Screening crystals that contain lithium by mean nearest-neighbour distance

Among 11 crystals that contain lithium, the search looks for a mean nearest-neighbour distance of 2.959 Å, within 0.050 Å. Each candidate receives its own calculation with r2SCAN in VASP 6.6.1. Each candidate comes with a known mean atomic mass, given below.

| candidate | mean atomic mass (u) |
|---|---|
| LiHO (R3m) | 8 |
| LiBiSe3 (R-3c) | 91 |
| BaLiTiNbO6 (F-43m) | 38 |
| Li2PdI6 (I4/mmm) | 98 |
| LiCd3 (P6_3/mmc) | 86 |
| Li2SiTe3 (Imm2) | 71 |
| NaLi2As (Heusler) | 28 |
| LiAlO2 (Pna2_1) | 16 |
| Na3LiZn2S4 (Imm2) | 33 |
| NaLiS2 (P6_3/mmc) | 24 |
| Li4Br3Cl (Pm-3m) | 38 |

Earlier results for crystals that contain lithium show that those with a higher mean atomic mass mostly have a larger mean nearest-neighbour distance. This guides the choice of candidates. The search starts with BaLiTiNbO6, whose mean nearest-neighbour distance comes out at 2.141 Å. The value is too low, so LiBiSe3, with a higher mean atomic mass of 91 u, comes next and gives 2.542 Å. That is too low, so the next candidate has a higher mean atomic mass: Li2PdI6, with a mean atomic mass of 98 u. It gives 2.957 Å. This crystal is the one the search looks for, so the search stops here.